# The ionisation energy as a search criterion across films with (10-10) faces

We search 8 films with (10-10) faces for an ionisation energy of 2.069 eV. The tolerance is 0.080 eV. Candidates are calculated one after the other with PBEsol in Quantum ESPRESSO.

The band gap of the candidates, from earlier calculations, is listed below.

<table>
<tr><th>candidate</th><th>crystal structure</th><th>film</th><th>band gap (eV)</th></tr>
<tr><td>Ca2HN(10-10)</td><td>P-3m1</td><td>12.0 Å</td><td>0.69</td></tr>
<tr><td>CsCdBr3(10-10)</td><td>P6_3/mmc</td><td>6.6 Å</td><td>3.20</td></tr>
<tr><td>Li2HCl(10-10)</td><td>R-3m</td><td>4.8 Å</td><td>3.47</td></tr>
<tr><td>Sn2PbSe2S(10-10)</td><td>P-3m1</td><td>14.5 Å</td><td>0.24</td></tr>
<tr><td>GeC(10-10)</td><td>wurtzite</td><td>8.4 Å, H-capped</td><td>2.63</td></tr>
<tr><td>Sc2Al3GaN6(10-10)</td><td>–</td><td>9 Å, Sc at the surface</td><td>2.11</td></tr>
<tr><td>SiO2(10-10)</td><td>P3_121</td><td>5.7 Å</td><td>3.46</td></tr>
<tr><td>NaS(10-10)</td><td>P-62m</td><td>17.5 Å</td><td>0.21</td></tr>
</table>

Among films with (10-10) faces, those with a larger band gap mostly have a higher ionisation energy, according to earlier results. The search uses this trend.

We start with Sc2Al3GaN6(10-10). It gives 3.855 eV.

Too high, so a crystal with a smaller band gap is tried: Ca2HN(10-10), at 0.69 eV, which gives 2.063 eV.

The result is close enough to 2.069 eV, so this is the crystal looked for.